At which pressure does the change in volume per atom of Pd3Se2 (R32) reach -2.21 %, to within 0.30 %? Calculations with HSE06 in the unnamed plane-wave code answer the question. The available runs cover 2.5, 5, 7.5 and 10 GPa and nothing in between.

We start at 5 GPa and obtain -4.50 %. This falls short of the target, but with only one result the direction is unclear. A second run at 7.5 GPa gives -6.34 %. A linear estimate from the last two results points to about 1.9 GPa. We run the nearest available setting, 2.5 GPa, and get -2.40 %. With the target reached within the tolerance, no further runs are needed. In total the search took three runs.